Here is the question. At which biaxial strain in the (001) plane does the mean nearest-neighbour distance of Sc3AlN4 (Cmmm) reach 2.1904 Å, within 0.0020 Å? We answer it with RPBE calculations in SIESTA 5.4.2. The catch is that runs exist for -1.6, -0.8, 0, +0.8 and +1.6 % and for nothing in between.

The search begins at 0 %, which gives 2.1999 Å. Right now we are too high. From physics, stretching a crystal usually moves its atoms apart. So the next run should use -0.8 %. That run gives 2.1909 Å. This is close enough to 2.1904 Å. We are done, after two runs.